## Crystals of space group I4/mmm: picking a crystal by its mean nearest-neighbour distance

We search 15 crystals of space group I4/mmm for a mean nearest-neighbour distance of 2.6179 Å within 0.0300 Å, computing one candidate at a time with PBEsol in VASP. The mean atomic mass is known for all candidates and appears in the following table.

| candidate | mean atomic mass (u) |
|---|---|
| NbH | 46.96 |
| Nb3Pt4 | 151.29 |
| NiCu2 | 61.93 |
| Cs3Ca2Cl7 | 60.59 |
| EuPd2Si2 | 84.19 |
| YAl8Cu4 | 43.00 |
| Mn3Zn | 57.55 |
| As2SeO2 | 52.16 |
| Ba3TeO2 | 95.26 |
| ZrTiGe | 70.57 |
| Cd4PtRh | 124.61 |
| SmMn2Si2 | 63.28 |
| Ba2PbO4 | 77.98 |
| CuAg2BN2 | 53.02 |
| Mg4Sb2O | 50.96 |

Past results for crystals of space group I4/mmm guide the search. In these crystals a higher mean atomic mass mostly means a larger mean nearest-neighbour distance.

The first candidate is Cs3Ca2Cl7, and its mean nearest-neighbour distance comes out as 2.8840 Å. Too high, so you choose YAl8Cu4, whose mean atomic mass is lower at 43.00 u. The calculation gives 2.6172 Å. That matches the target of 2.6179 Å, and the search ends after two runs.